**Screening point defects in crystals that contain aluminium for a chosen substitution energy**

Here the question was which of 13 point defects in crystals that contain aluminium reaches a substitution energy of 7.313 eV, to within 0.200 eV. The candidates were done one after another with PBE in VASP.

Earlier calculations give the change in volume per atom for every candidate, listed here:

| candidate | crystal structure | defect | change in volume (%) |
|---|---|---|---|
| AlGa3O6 | R3 | Cd-doped, cell of 40 atoms | 3.604 |
| AlB4PN4 | R3m | Si-doped, cell of 40 atoms | 1.797 |
| Al7As4P3 | C2 | Zn-doped, cell of 28 atoms | −0.064 |
| AlN | rock salt | Ga-doped, cell of 54 atoms | 0.605 |
| Ti3Al2MoN2 | P3m1 | O-doped, cell of 32 atoms | −0.135 |
| AlAgO2 | R-3m | Mg-doped, cell of 28 atoms | 1.027 |
| AlIn5Sb4As2 | P3m1 | Si-doped, cell of 48 atoms | −1.183 |
| ScAlGaN3 | P3m1 | Cd-doped, cell of 36 atoms | 2.003 |
| CaAlSi | P-6m2 | Ge-doped, cell of 24 atoms | 0.401 |
| TaAlSiC | R3m | Ga-doped, cell of 28 atoms | 0.686 |
| Al2GaP3 | Cm | Sn-doped, cell of 24 atoms | 2.451 |
| ZnAl6 | R-3m | Ga-doped, cell of 28 atoms | 0.344 |
| Al2GaN3 | R3 | B-doped, cell of 48 atoms | −2.508 |

The choice is guided by earlier results for point defects in crystals that contain aluminium: in those, a larger change in volume per atom mostly came with a higher substitution energy.

1. I started with Sn-doped Al2GaP3, which gives 1.992 eV.
2. That is too low, so the next candidate should have a larger change in volume per atom: Cd-doped AlGa3O6, with a change in volume per atom of 3.604 %. It gives 7.293 eV.

This crystal is the answer, since its result is within the tolerance of the target.